**Selection of a crystal from films with (100) faces that contain arsenic by its surface energy**

We search among 10 films with (100) faces that contain arsenic for a crystal with a surface energy of 0.748 J/m², within 0.020 J/m². We calculate the surface energy for one candidate at a time with PET-MAD-S 1.6+D3(BJ) in UPET 0.3.1.

The following table collects the mean nearest-neighbour distance of each candidate as obtained in earlier calculations.

```
candidate        crystal structure    film  mean nearest-neighbour distance (Å)
Al5As3P2(100)                I-4m2   4.0 Å                               2.3397
In5SbAs4(100)                I-4m2   4.4 Å                               2.6121
GaB2As3(100)                  Imm2   7.2 Å                               2.0972
AlGa2Sb2As(100)               Imm2   4.3 Å                               2.5168
Al4GaAs5(100)                  I-4  13.5 Å                               2.4584
Al2GaAs2P(100)                Imm2   8.0 Å                               2.3679
LiBeAs(100)                 P4/nmm   9.4 Å                               2.3502
Al3Ga2As5(100)               I-4m2   6.1 Å                               2.4306
Ga3As2P(100)                Pmn2_1   5.9 Å                               2.3810
GaIn2As3(100)                 Imm2   6.3 Å                               2.5103
```

The choice of candidates follows a trend seen in earlier results for films with (100) faces that contain arsenic. In these, a larger mean nearest-neighbour distance usually comes with a lower surface energy.

1. The first candidate is LiBeAs(100), whose surface energy comes out at 0.939 J/m².
2. The value exceeds the target. We therefore choose Al3Ga2As5(100), whose mean nearest-neighbour distance is larger at 2.4306 Å, and obtain 0.965 J/m².
3. Al3Ga2As5(100) departs from the expected trend and moves the value away from the target. Other factors than the mean nearest-neighbour distance play a role, and the search continues. To bring the value down, we move to AlGa2Sb2As(100), which has a larger mean nearest-neighbour distance (2.5168 Å). Its result is 0.654 J/m².
4. From a straight line through the two most recent results, the target corresponds to a mean nearest-neighbour distance of about 2.4907 Å. The closest remaining crystal is GaIn2As3(100) (2.5103 Å), with a result of 0.756 J/m².

This crystal is therefore the one we look for, and the search ends.